Calculations with SevenNet-l3i5+D3(BJ) in SevenNet were performed for one candidate at a time, to identify which of 11 aluminium vacancies has a defect formation energy of 2.2 eV within 0.3 eV. The maximum shift of a host atom of each candidate, taken from earlier calculations, is listed below.

```
candidate   crystal structure                                                                                 defect  max. shift of a host atom (Å)
AlP               zinc blende                                                           Al vacancy, cell of 53 atoms                            0.3
Al4TeSeS2                P3m1                                             Al vacancy (site 4 of 4), cell of 31 atoms                            1.9
Al5GaN6                    Cm                                             Al vacancy (site 5 of 5), cell of 35 atoms                            0.2
Al4GaP5                   R3m                                             Al vacancy (site 3 of 4), cell of 29 atoms                            0.3
Al4Se3S                  P3m1                                             Al vacancy (site 3 of 4), cell of 31 atoms                            1.2
Al2InN3                    Cm                                             Al vacancy (site 2 of 4), cell of 35 atoms                            0.3
Al4CdP4Se                 R3m                                             Al vacancy (site 4 of 4), cell of 39 atoms                            0.7
Al2CS                      Cm  Al vacancy (4-fold site), −1.6% biaxial strain in the (11-20) plane, cell of 31 atoms                            0.5
ScAlIn2O6                  R3                                                           Al vacancy, cell of 39 atoms                            0.2
AlGa2P3                  P3m1                                             Al vacancy (site 2 of 2), cell of 47 atoms                            0.3
Sc2Al2InN5                R3m                                             Al vacancy (site 1 of 2), cell of 39 atoms                            0.2
```

Earlier results for aluminium vacancies show that those with a larger maximum shift of a host atom mostly have a lower defect formation energy. This trend guided the choice of candidates.

1. First, the Al vacancy in Al2CS was calculated. The result is 4.3 eV.
2. Too high. Moving to a larger maximum shift of a host atom, the next candidate is the Al vacancy in Al4CdP4Se (0.7 Å), which yields 4.4 eV.
3. The result for the Al vacancy in Al4CdP4Se moved away from the target, contrary to the rule of thumb, so the maximum shift of a host atom alone does not determine the outcome. The search was continued. Since the value exceeds the target, the Al vacancy in Al4Se3S was taken next because of its larger maximum shift of a host atom of 1.2 Å. The result is 2.3 eV.

This crystal meets the criterion, and the search stops here.